The search looks for the pressure that brings the electron–phonon coupling constant of Re (hcp) to 0.857 within 0.006, using r2SCAN calculations in the unnamed code. Only the settings 2.5, 5, 7.5 and 10 GPa are available for runs.

A first run at 5 GPa yields 0.791.

The value is too low. With only one run the direction is unknown, so the next run probes 10 GPa and gives 0.738.

The direction was wrong. A run at 2.5 GPa, on the other side, gives 0.861.

The tolerance is met, which completes the search after three runs.